Screening of crystals that contain oxygen for a target band gap

Among 12 crystals that contain oxygen, which one reaches a band gap of 2.0 eV within 0.2 eV? HSE06@PBE calculations in GPAW 26.7.0 test one candidate at a time. Before these calculations, the structures had been relaxed with PBE+D3(BJ). The mean atomic mass of the candidates, known in advance, is listed below.

| candidate | structure | mean atomic mass (u) |
|---|---|---|
| YAgH4O4 | P2/m | 26.5 |
| ZrSO | P-4m2 | 46.4 |
| H2O | Cmc2_1 | 6.0 |
| Sn3PbO4 | P4mm | 78.4 |
| CaZrI2O2 | P4mm | 69.5 |
| ZrPbBr2O2 | P4mm | 81.7 |
| TeO3 | C2/m | 43.9 |
| ZrHfO4 | C2/m | 55.6 |
| RbBH8O7 | P-1 | 12.7 |
| ZnSnO2 | Imma | 54.0 |
| SrH4O3 | Pmc2_1 | 17.5 |
| LiInO2 | P4/nmm | 38.4 |

For crystals that contain oxygen, earlier results link a higher mean atomic mass to a smaller band gap in most cases. The choice of the next candidate follows this trend.

1. The search starts with RbBH8O7, which gives 6.2 eV.
2. To lower the result, a crystal with a higher mean atomic mass is taken: CaZrI2O2 (69.5 u). Its result is 2.1 eV.

Its result meets the target of 2.0 eV within the tolerance, and the search among the crystals ends.